This part of the data set records a search for the biaxial strain in the (001) plane that brings the in-plane stress of Si (diamond) to -3.649 GPa, to within 0.400 GPa, using calculations with MEAM in LAMMPS. The settings available for runs are -2, -1, +1 and +2 %, and each run uses exactly one of them.

At +2 %, the starting point, the calculation yields 3.430 GPa.

The value so far was too high, and since more stretching needs more tensile stress, the search moved to -1 %, which gave -1.775 GPa.

According to a linear estimate based on the last two runs, the target is reached at about -2.1 %. The nearest available setting is -2 %, where the result is -3.590 GPa.

With this the search was complete, since the result is within the tolerance.